Searching films with (11-20) faces for a given electron affinity

We look among 11 films with (11-20) faces for one whose electron affinity equals 3.7 eV to within 0.1 eV. Each candidate in turn receives an LDA calculation in GPAW 26.7.0. Before these calculations, we relax the crystal structures with PBE.

The table below lists the band gap for every candidate, taken from earlier calculations.

```
candidate        crystal structure                    film  band gap (eV)
ZnTe(11-20)               wurtzite                   6.5 Å            2.1
In2SbAs(11-20)                P3m1                   6.8 Å            0.7
InAlN2(11-20)                  R3m                  10.0 Å            0.8
Sn3Te2Se(11-20)              P-3m1                   8.9 Å            0.6
GaInAsN(11-20)                   –  7 Å, As at the surface            0.2
CdSnSb2(11-20)                 R3m                   4.7 Å            0.7
CaGa2Sb2(11-20)               R-3m                   8.7 Å            0.2
TiHgN2(11-20)                 P3m1                   3.4 Å            1.6
In2AsP(11-20)                  R3m                   4.3 Å            1.7
Al2PN(11-20)                   R3m                   3.5 Å            2.7
GaInP2(11-20)                  R3m                   6.1 Å            0.6
```

The choice of the next candidate follows a trend seen in earlier results for films with (11-20) faces: a larger band gap mostly comes with a smaller electron affinity. A first calculation, for Al2PN(11-20), returns 3.2 eV. We are below the target and move to ZnTe(11-20), whose band gap of 2.1 eV is smaller. This gives 3.6 eV. With this crystal the search reaches its goal. It takes two runs in all.